Among 10 crystals of space group P-43m, which one comes to a bulk modulus of 60.9 GPa, within 4.0 GPa? To find out, LDA calculations are run in SIESTA 5.4.2, one crystal at a time.

Here are the mean nearest-neighbour distances of all candidates, taken from earlier calculations.

| candidate | mean nearest-neighbour distance (Å) |
|---|---|
| In4SbP3 | 2.58 |
| Zn3CdO4 | 1.98 |
| ZnCd3S4 | 2.37 |
| Hf4CoIr3Sb4 | 2.63 |
| Zn3CuS4 | 2.26 |
| In4Sb3P | 2.67 |
| TaAu3S4 | 2.40 |
| ZnCu3S4 | 2.23 |
| Tl4SnS4 | 2.72 |
| Na7LiS4 | 2.72 |

To choose among the candidates, we use what earlier results show for crystals of space group P-43m: a larger mean nearest-neighbour distance mostly comes with a lower bulk modulus.

The search begins with Tl4SnS4, whose bulk modulus is 39.7 GPa. The value falls short, so the next choice is In4SbP3, with a smaller mean nearest-neighbour distance of 2.58 Å. It comes out at 61.5 GPa. Since this lies within the tolerance, the search ends with this crystal.